I looked for the strain along [010] under uniaxial stress that brings the uniaxial stress of Zn3Cd (Pmm2) to 0.796 GPa, within 0.100 GPa, using PBE in VASP and trying one setting after another. Bear in mind that the calculations can be set up at -1.6, -0.8, +0.8 and +1.6 % and at no other settings.

The first run, at −1.6 %, gave −1.303 GPa.
Since the value was too low and more stretching needs more tensile stress, the sensible next step was +0.8 %. It gave 0.833 GPa.
Since this lies within the tolerance, the search was complete after two runs.